Dependence of the in-plane stress of ZnSiN2 (R-3m) on the biaxial strain in the (11-20) plane

A search was made for the biaxial strain in the (11-20) plane at which the in-plane stress of ZnSiN2 (R-3m) equals 4.1 GPa to within 1.0 GPa, using PET-OMat-S as implemented in UPET. Calculations are available only at -2, -1, +1 and +2 %, so the search is confined to these settings.

Starting at -1 %, the calculation gives -5.1 GPa. It is known that more stretching needs more tensile stress. As the result so far was too low, the search continued with +1 %, yielding 4.5 GPa. This is close enough to the target of 4.1 GPa, and the search ended after two runs. An interpolation between the calculated points places an exact value of 4.1 GPa near +0.92 %.